Task: among 11 crystals of space group Pm, find one with a band gap of 0.762 eV (tolerance 0.100 eV). Method: SCAN, in VASP 6.6.1, one candidate per run. The crystal structures were relaxed beforehand with PBE.

Known in advance, the mean atomic mass of every candidate:

```
candidate    mean atomic mass (u)
CoNiIr2Si4                   76.8
ZrHfTi2Se8                   83.1
Ti2Ta3NbC6                   67.0
Ta3NbO10                     56.8
Sc3AlN4                      27.2
MgZn2CdTe4                   97.2
KLiTe2H2                     50.5
Pd2Pt2Si3Ge                  95.0
Al5GaSb4AsP                  66.5
LaYSc2O6                     41.4
KNaTe2H2                     53.2
```

In earlier results for crystals of space group Pm, the band gap is mostly smaller where the mean atomic mass is higher. This is used to select among the candidates.

1. First, Ta3NbO10. Result: 2.485 eV.
2. Too high, so a crystal with a higher mean atomic mass is next: ZrHfTi2Se8, with mean atomic mass 83.1 u. It gives 0.603 eV.
3. Estimate (straight line, last two results): mean atomic mass of 80.9 u. Remaining candidate closest to it: CoNiIr2Si4, 76.8 u. Result: 0.000 eV.
4. The result for CoNiIr2Si4 moved away from the target, against the rule of thumb. So mean atomic mass is not all that counts. The search continues. Since the last result is too low, the next candidate has a lower mean atomic mass: Al5GaSb4AsP, at 66.5 u, giving 0.698 eV.

This crystal is the one sought, and the search ends.